At which pressure would the lattice parameter a of MnGeO3 (R-3) come to 5.021 Å, within 0.006 Å? We answered this with r2SCAN runs in VASP 6.6.1. The search was limited to the settings for which runs were possible, namely 0, 5, 10, 15 and 20 GPa.

Starting at 10 GPa, we obtained 4.953 Å.

The result so far was too low. It is known that pressure usually shortens the lattice parameters, so 0 GPa was chosen next and gave 5.017 Å. This met the target: at 0 GPa, the result was 5.017 Å, reached in two runs.